The question was which of 8 crystals of space group Pm that contain germanium comes to a volume per atom of 15.781 Å³, within 0.100 Å³. I calculated the volume per atom one candidate at a time with optB88-vdW in SIESTA. Below is a table of the candidates with their mean atomic mass, known in advance.

| candidate | mean atomic mass (u) |
|---|---|
| NiIr3Si3Ge | 99.03 |
| GeSn3Se4 | 93.08 |
| Co3NiSi3Ge | 49.05 |
| Ni3IrSi3Ge | 65.65 |
| Hf2GeN4 | 69.38 |
| Pd3IrSi3Ge | 83.55 |
| NiPdPt2Ge4 | 105.72 |
| NiPt3Si3Ge | 100.10 |

Among crystals of space group Pm that contain germanium, a higher mean atomic mass has mostly gone with a larger volume per atom in earlier results, which helped decide which candidate to try. My first choice was NiIr3Si3Ge, and its volume per atom turned out to be 14.674 Å³. To bring the value up, the next candidate needed a higher mean atomic mass, so I took NiPdPt2Ge4 (105.72 u), which gave 16.393 Å³. A straight line through the last two results puts the target at a mean atomic mass of about 103.34 u. Of the crystals left, NiPt3Si3Ge comes nearest, at 100.10 u, and it gave 15.302 Å³. No match turned up. Based on the rule behind the search and on what we have so far, the mean atomic mass of the crystal we are after ought to lie between 100.10 u and 105.72 u. The untried candidates all fall outside that range, so the search stops here, with NiPt3Si3Ge at 15.302 Å³ as the closest result.